We searched 9 crystals that contain molybdenum for one with an effective hole mass of 1.581 mₑ, within 0.040 mₑ. Each candidate was calculated in turn with r2SCAN in VASP. Earlier calculations give the band gap of every candidate. These values are listed below.

```
candidate         band gap (eV)
HfMoN2O2 (C2/m)           0.972
CaMoO4 (I4_1/a)           3.803
Ag4WMoO8 (F-43m)          2.204
Rb4MoS4 (P-43m)           0.816
Zn3MoN4 (Pmc2_1)          0.706
Nb2MoO8 (Cmm2)            1.622
CsInMoS4 (F-43m)          0.994
SrMoS4 (I4_1/a)           1.028
Na4WMoO8 (F-43m)          4.923
```

Among crystals that contain molybdenum, a larger band gap mostly goes with a larger effective hole mass, according to earlier results. This trend guided the search. The first calculation, for Rb4MoS4, gives 2.356 mₑ. The value is too high. The next candidate, Zn3MoN4, has a smaller band gap of 0.706 eV and gives 1.557 mₑ. This is the crystal that was sought.